Reaching a chosen in-plane stress in KLaZrSnO6 (I-4) by adjusting biaxial strain in the (110) plane

We want to find the biaxial strain in the (110) plane at which KLaZrSnO6 (I-4) attains an in-plane stress of 2.93 GPa, to within 0.70 GPa. This is done with a series of calculations using PBEsol in VASP. In answering it, we can draw only on calculations at -2, -1, +1 and +2 %, the settings at which runs are possible.

The search opens with a run at -2 %, and the result is -7.37 GPa. The result up to this point is too low. It is known that more stretching needs more tensile stress, so the setting has to be shifted accordingly, and with -1 % the calculation gives -3.54 GPa. The linear estimate based on the two most recent runs is about +0.7 %. Since +1 % is the nearest setting available, we calculate there and find 3.23 GPa. The result is close enough to the target value of 2.93 GPa to fall within the tolerance, and the search is complete after three runs.